# Which biaxial strain in the (0001) plane puts the minimum direct gap of NaN3 (R-3m) where we want it

The question is at which biaxial strain in the (0001) plane the minimum direct gap of NaN3 (R-3m) reaches 4.75 eV, within 0.01 eV. I answered it with r2SCAN+rVV10 calculations in VASP. The settings available are -1.6, -0.8, 0, +0.8 and +1.6 %. No other values can be run.

The first run, at 0 %, gives 4.82 eV.

Too high, but a single run doesn't show the trend. A second run at -0.8 % gives 4.79 eV.

Drawing a straight line through the last two points puts the target near -1.87 %. The closest setting I can use is -1.6 %, and it gives 4.75 eV.

That meets the target within the tolerance, and the search ends here.